The task is to find the biaxial strain in the (001) plane for which the mean nearest-neighbour distance of TaNb3As2P2 (Pmm2) equals 2.526 Å, allowing 0.002 Å. Runs are done with PBEsol in VASP. The available settings are -3.6, -2.4, -1.2 and 0 %. No runs are possible between or beyond them.

Began at 0 % and got 2.549 Å. As the value is too high and stretching a crystal usually moves its atoms apart, the search moves to -1.2 %. This gives 2.537 Å. From a linear estimate the target lies at about -2.3 %. The run at -2.4 %, as near as is available, gives 2.527 Å. This is close enough to 2.526 Å, so the search ends here, after three runs.